Objective: a mean nearest-neighbour distance of 2.751 Å ± 0.002 Å for SrBrF (P4/nmm), reached by adjusting the strain along [110] under uniaxial stress. Method: PBE, run in VASP 6.6.1. Calculations are restricted to the settings -3, -2, -1 and 0 %.

At −2 %, the first calculation yields 2.757 Å.

The result so far is too high, and stretching a crystal usually moves its atoms apart. On that basis the search continues with −3 %, which returns 2.747 Å.

Between −3 % and −2 % there is no further setting to try, and the target of 2.751 Å sits between their results without either being close enough. The nearest value is 2.747 Å, from −3 %. Interpolation between the two points puts the target at about −2.6 %.